### Selection from crystals that contain phosphorus by effective electron mass

From 9 crystals that contain phosphorus, a crystal with an effective electron mass of 0.601 mₑ, within 0.020 mₑ, is to be found. Candidates are calculated singly with r2SCAN+rVV10 in VASP. Relaxation of the crystal structures had been carried out with r2SCAN+D3(BJ) in advance.

For each candidate, the minimum direct gap from previous calculations is shown in the table below.

```
candidate	structure	minimum direct gap (eV)
Al3PN2	Amm2	1.0
CuSbP2Se6	C2	1.2
AlB7P8	Fmm2	0.9
AgSbP2Se6	C2	1.4
NaSbP2Se6	C2	1.6
B3PN2	Amm2	1.2
AlB3PN3	P3m1	1.0
AuSbP2Se6	C2	1.4
Al4B4PN7	Pmm2	1.9
```

Among crystals that contain phosphorus, a larger minimum direct gap has mostly been found together with a larger effective electron mass in earlier calculations, and the search is guided accordingly.

The search starts with NaSbP2Se6, for which 0.676 mₑ is obtained. Since the value is too high, AuSbP2Se6 is calculated next for its smaller minimum direct gap of 1.4 eV. The result is 0.701 mₑ. The result for AuSbP2Se6 moved away from the target, against the rule of thumb, so the minimum direct gap is not all that counts. The search is continued. Since the value is too high, CuSbP2Se6 is calculated next for its smaller minimum direct gap of 1.2 eV. The result is 0.600 mₑ. This matches 0.601 mₑ within the tolerance, so the search is concluded with this crystal.